Among 9 crystals of space group P4/mmm that contain tin, we look for a longitudinal speed of sound of 3.26 km/s, to within 0.09 km/s, running MACE-MPA-0 in MACE for one candidate after another. Listed below is the mean nearest-neighbour distance for each candidate, taken from earlier calculations.

| candidate | mean nearest-neighbour distance (Å) |
|---|---|
| SrSn2PbO6 | 2.22 |
| CoNiSn4 | 2.69 |
| FeSn2 | 2.75 |
| CoPdSn4 | 2.73 |
| TiSnPb2O6 | 2.15 |
| CoPtSn4 | 2.73 |
| Mn2ReSnC | 2.16 |
| KSn2BiO6 | 2.20 |
| Sr3Nb2SnO9 | 2.21 |

Guiding the choice is a trend from earlier results for crystals of space group P4/mmm that contain tin: those with a larger mean nearest-neighbour distance mostly have a lower longitudinal speed of sound.

With CoPdSn4 as the starting point, the result is 3.79 km/s. Since the result exceeds the target, FeSn2 follows, with a larger mean nearest-neighbour distance of 2.75 Å, and yields 3.31 km/s. The search ends here, after two runs: this crystal meets the target, 3.26 km/s.